Thickness of a film with (010) faces as a control on the minimum direct gap of Zn2CdHgS4 (Cm)

We sought the thickness of a film with (010) faces at which the minimum direct gap of Zn2CdHgS4 (Cm) reached 1.90 eV to within 0.05 eV, using PBE calculations in SIESTA 5.4.2. All structures had first been relaxed with PBEsol. Runs were possible only at 3.9, 5.9, 7.9 and 9.9 Å.

At 3.9 Å, the first result was 2.83 eV. Because the first run, at an extreme setting, already gave a value that was too high, the search could only move in one direction. 7.9 Å came next and gave 2.13 eV. The change was in the right direction but too small, so we went on to 9.9 Å, which gave 1.92 eV. That result lay close enough to the target of 1.90 eV, so no further runs were made.